**Finding the share of H replaced by I at which LiH (rock salt) has a desired maximum zone-centre vibration frequency**

Calculations with PBEsol in VASP were used to locate the share of H replaced by I at which the maximum zone-centre vibration frequency of LiH (rock salt) came to 1021.5 cm⁻¹, within 40.0 cm⁻¹. Only the settings 0, 25, 50, 75 and 100 % were available for the calculations.

The search began at 75 %, which gave 338.2 cm⁻¹.

The result fell short of the target. Since one run could not indicate the direction, a further run followed at 50 %, which gave 461.2 cm⁻¹.

Continuing in the same direction beyond the last setting, a run at 0 % gave 1027.7 cm⁻¹.

This met the target of 1021.5 cm⁻¹ within the tolerance, completing the search after three runs.

For reference, the complete set of runs is tabulated below in the order of execution.

| share replaced (%) | max. vibration at Γ (cm⁻¹) |
|---|---|
| 75 | 338.2 |
| 50 | 461.2 |
| 0 | 1027.7 |